For NiPdSi (P-62m), the thickness of a film with (10-10) faces is sought at which the density of states near the Fermi level equals 0.295 states/eV per atom within a tolerance of 0.006 states/eV per atom. The calculations use PBEsol in VASP 6.6.1. At settings other than 5.3, 10.6, 15.8 and 21.1 Å, no runs could be done.

Starting at 10.6 Å, one obtains 0.331 states/eV per atom. The value lies above the target. To establish the direction of change, a further run is made at 21.1 Å, which yields 0.280 states/eV per atom. The runs at 10.6 Å and 21.1 Å lie on either side of the target, and 15.8 Å is chosen between them. The calculation gives 0.296 states/eV per atom. This result is close enough to the target of 0.295 states/eV per atom, so the search stops here, after three runs in total.